**The thickness of a film with (001) faces required for a target surface energy of TiC (rock salt)**

Calculations with PBE in the unnamed code are used to find the thickness of a film with (001) faces that brings the surface energy of TiC (rock salt) to 1.765 J/m², within 0.007 J/m². Calculations are available only at the following settings: 4.3, 8.6, 12.9 and 17.2 Å.

Starting at 8.6 Å, the value comes out as 1.658 J/m². Since the value is too low and its trend unknown, a second run is made at 12.9 Å. It yields 1.624 J/m². The last step led away from the target. At 4.3 Å, on the other side, the value is 1.769 J/m². The result meets the target of 1.765 J/m² within the tolerance, so no further run is needed. The search took three runs.